From a set of 11 crystals that contain gallium, a crystal with an estimated Vickers hardness of 5.67 GPa (tolerance 0.07 GPa) is sought. The calculations are carried out with PET-OMAD-S in UPET, for one candidate at a time. For each candidate, the bulk modulus is available from earlier work and appears in the table below.

```
candidate           bulk modulus (GPa)
AlGa4As5 (Imm2)                     64
GaInAs2 (P-4m2)                     58
Al2GaAs2P (Cm)                      71
Ga4SbAsP2 (I-42m)                   66
GaIn4P5 (I-4m2)                     68
AlGaIn3As3P2 (Cm)                   62
Al2Ga3BN6 (P3m1)                   202
GaIn4Sb5 (Imm2)                     41
Ga6As5N (P31m)                      75
Al2Ga3Sb4As (Imm2)                  52
AlGa3Sb3P (Pm)                      54
```

In earlier results for crystals that contain gallium, those with a higher bulk modulus have, for the most part, a higher estimated Vickers hardness. The selection of candidates takes this into account.

1. Calculated first, GaInAs2 gives an estimated Vickers hardness of 4.35 GPa.
2. With the value too low, Ga6As5N is chosen next for its higher bulk modulus of 75 GPa. The calculation returns 6.13 GPa.
3. From the last two results, a linear estimate suggests a bulk modulus of about 71 GPa. The nearest candidate still available is Al2GaAs2P, with a bulk modulus of 71 GPa. It returns 5.70 GPa.

This crystal therefore meets the target of 5.67 GPa within the tolerance and is the one sought.